At which share of Bi replaced by Sb does the lattice parameter a of Sn2Bi2O7 (Fd-3m) come to 10.6516 Å, within 0.0060 Å? Calculations with SevenNet-0, performed in SevenNet, are used to answer this. Calculations are available only at the following settings: 0, 25, 50, 75 and 100 %.

At 50 %, the initial run gives 10.6754 Å. The result lies above the target. To establish the direction, a second run is carried out at 75 %, which yields 10.6492 Å. This meets the target: at 75 %, the value is 10.6492 Å. In total, two runs were required.